Question: which of 12 crystals of space group Pm has a longitudinal speed of sound of 3.048 km/s, within 0.100 km/s? The longitudinal speed of sound is calculated with SevenNet-l3i5 in SevenNet 0.13.0, one candidate at a time. Table: volume per atom for each candidate, from earlier calculations.

```
candidate,volume per atom (Å³)
CoNi2RuB4,8.577
Mg3PbTe2Se2,33.818
In2AsP,28.026
Ca2ZrSnO6,14.270
HfTiMo2Si8,14.587
Si2Ge11Sn3,25.458
AlGa3PN3,13.320
VNi2Pd3SiGe2,13.949
In2Ag2S3O,20.936
Y3AlN4,15.847
ZrV3Si2Ge2,15.101
PdPt3Ge4,16.884
```

In earlier results for crystals of space group Pm, volumes per atom and longitudinal speeds of sound mostly move in opposite directions. A larger volume per atom thus suggests a lower longitudinal speed of sound.

For HfTiMo2Si8, the first candidate, the longitudinal speed of sound is 6.346 km/s. Since the value is too high, the next candidate has a larger volume per atom: Mg3PbTe2Se2, with 33.818 Å³. Result: 2.996 km/s. With this result the target 3.048 km/s is met, and this crystal is the answer.